Target: a density of 9.28 g/cm³ for PtAs2 (Pa-3), within 0.10 g/cm³. I vary the share of Pt replaced by Pd and calculate with PET-OMAD-S, using UPET. I can only run the calculation at 0, 25, 50, 75 and 100 %.

First run, at 25 %: 9.97 g/cm³. That is above the target. I cannot yet tell the direction, so I run 75 % as well. Result: 8.59 g/cm³. A straight line through the last two runs reaches the target at about 50 %. The nearest setting available is 50 %, which gives 9.28 g/cm³. That is within the tolerance, so I stop here.